Searching among crystals that contain titanium for a target refractive index

Here we search 14 crystals that contain titanium for a refractive index of 1.8 within 0.1. We run PBE calculations in VASP, one candidate after the other. Before starting, it helps to look at what is already known. The band gap of each candidate has been calculated before and is given below.

```
candidate             band gap (eV)
TiSnO4 (I-4m2)                  2.3
MgTi2GeO6 (R3)                  1.7
TiO2 (rutile)                   1.8
TiGeO4 (Pnc2)                   2.4
Ca2ZrTiO6 (P4mm)                3.0
CaTiO3 (Amm2)                   2.3
TiGe2O6 (C2)                    4.0
ZrTiO4 (Pnc2)                   3.1
NaLi2TiCuSe4 (P-42m)            1.6
BaCaTi2O6 (Pmm2)                2.1
MgTiO3 (R-3)                    3.6
SrTi2SnO6 (P4mm)                1.2
Ti2GePbO6 (I4mm)                1.7
Sc2TiSiO7 (Cm)                  4.0
```

The search is guided by a trend seen in earlier results for crystals that contain titanium, where a larger band gap mostly goes with a lower refractive index.

Our first calculation is for SrTi2SnO6, with a result of 2.4. To bring the result down, we pick a crystal with a larger band gap, namely MgTiO3 at 3.6 eV. The calculation gives 2.2. Since we are above the target, we move to a larger band gap. The candidate is TiGe2O6 (4.0 eV), and it gives 1.8. That is within the tolerance, so this crystal is the one we wanted.